Out of 9 crystals of two elements, we look for one with a shear modulus of 23.03 GPa, within 1.00 GPa, and compute the shear modulus one candidate at a time with CHGNet 0.3.0 in the chgnet package. We know the volume per atom of every candidate from earlier calculations. The table shows them.

| candidate | structure | volume per atom (Å³) |
|---|---|---|
| Au3Pt | Cu3Au type | 17.4 |
| PtSn2 | fluorite | 23.1 |
| Mg3Sc | Cu3Au type | 23.1 |
| MnNi | CsCl type | 12.4 |
| ThN | rock salt | 17.3 |
| FeNi3 | Cu3Au type | 10.9 |
| MgPd3 | Cu3Au type | 15.7 |
| ZnAg | CsCl type | 16.1 |
| ZnS | wurtzite | 20.3 |

If we look at earlier results for crystals of two elements, a larger volume per atom mostly comes with a lower shear modulus. We choose the next candidate with that in mind.

1. We try FeNi3 first and find 39.93 GPa.
2. The result is above the target, so we go for a larger volume per atom. With ZnAg, at 16.1 Å³, we get 4.38 GPa.
3. Fitting a straight line to the last two results, we land at a volume per atom of roughly 13.4 Å³. Among those left, MnNi is closest with 12.4 Å³, and it gives 26.74 GPa.
4. That lands too high. We choose MgPd3, which has a larger volume per atom of 15.7 Å³, and get 23.69 GPa.

Here we find it: this is the crystal we are after.